# Mean nearest-neighbour distance among crystals of space group C2/m that contain oxygen

The task is to find a crystal with a mean nearest-neighbour distance of 2.11 Å, within 0.02 Å, among 15 crystals of space group C2/m that contain oxygen. The mean nearest-neighbour distance of each candidate is computed separately with PET-MAD-S 1.6 in UPET. Known values of the mean atomic mass for the candidates are as follows.

```
candidate      mean atomic mass (u)
AlWO4                          45.8
LuNbO4                         55.3
Ba2Bi2Se3O2                   106.8
V2Cd2O7                        39.9
Sr4NbAlO8                      42.7
Zn2GeSnO6                      41.8
ZrHfSi2Ge4O16                  36.3
LuTiClO3                       51.0
BaAuO2                         91.6
SrTaNO2                        62.9
TiO                            31.9
In2Si2O7                       36.2
Sc2Si2O7                       23.5
Mg2As2O7                       28.2
Li5TaO5                        26.9
```

Earlier results for crystals of space group C2/m that contain oxygen show that those with a higher mean atomic mass mostly have a larger mean nearest-neighbour distance. This guides the choice of the next candidate.

For AlWO4, the first candidate, the calculation gives 1.90 Å. The result is below target, so a higher mean atomic mass is called for. LuNbO4 has 55.3 u and comes out at 1.96 Å. This is too low, so a crystal with a higher mean atomic mass is tried next: SrTaNO2, whose mean atomic mass is 62.9 u. It gives 2.12 Å. The search therefore ends with this crystal.